Searching crystals of space group P4/mmm that contain nickel for a given minimum optical phonon frequency

Which crystal, of 14 crystals of space group P4/mmm that contain nickel, reaches a minimum optical phonon frequency of 214.1 cm⁻¹, within 5.0 cm⁻¹? Candidates are calculated singly with LDA in SIESTA.

Below is the volume per atom for each candidate, as found in earlier calculations.

```
candidate  volume per atom (Å³)
NiRuSi4                   13.71
Al2NiRu                   12.21
NiIrSi4                   13.92
CoNiSi4                   12.44
NiPt2Sn                   14.69
NiAu2Sn                   15.93
Mn2GaNiN                  10.25
Co2NiSn                   12.02
NiRu                      11.63
FeNi                      10.32
Mn2FeNi                   10.71
NiAgIr2                   13.50
Al2NiRh                   12.16
NiPd2Sn                   14.38
```

In earlier results for crystals of space group P4/mmm that contain nickel, volume per atom and minimum optical phonon frequency mostly move in opposite directions. A candidate with a larger volume per atom is therefore expected to have a lower minimum optical phonon frequency.

The first candidate is Al2NiRh, with a minimum optical phonon frequency of 159.4 cm⁻¹.

Below the target. FeNi has a smaller volume per atom, 10.32 Å³, and gives 228.4 cm⁻¹.

By a straight line through the two latest results, the target lies near a volume per atom of 10.70 Å³. Mn2FeNi, at 10.71 Å³, is nearest and gives 215.2 cm⁻¹.

The result lies within the tolerance, so this is the crystal being sought.